Which of 11 crystals that contain selenium has a mean nearest-neighbour distance of 2.394 Å, within 0.030 Å? The mean nearest-neighbour distance is calculated with rev-vdW-DF2 in CP2K, one candidate at a time. The table lists the known mean atomic mass of each candidate.

| candidate | structure | mean atomic mass (u) |
|---|---|---|
| SiSeS | Ima2 | 46.4 |
| SnPbSeS | P4/mmm | 109.2 |
| Zn4SeS3 | P-43m | 54.6 |
| MoSe2 | R3m | 84.6 |
| Sn8Pb2Te8SeS | Cmmm | 124.8 |
| SiSeS | P3m1 | 46.4 |
| YSe | rock salt | 83.9 |
| InSbTe2Se | Imm2 | 114.2 |
| GeSn2Se6 | P-31m | 87.1 |
| MgSe | zinc blende | 51.6 |
| Ti2SeS3 | P3m1 | 45.1 |

Within crystals that contain selenium, earlier results indicate that the mean nearest-neighbour distance is mostly larger where the mean atomic mass is higher. This guides which candidate comes next.

The search starts with GeSn2Se6, which gives 2.670 Å. Since the result lies above the target, Zn4SeS3 comes next, with a lower mean atomic mass of 54.6 u. Its value is 2.374 Å. The search ends here. This crystal meets the target of 2.394 Å.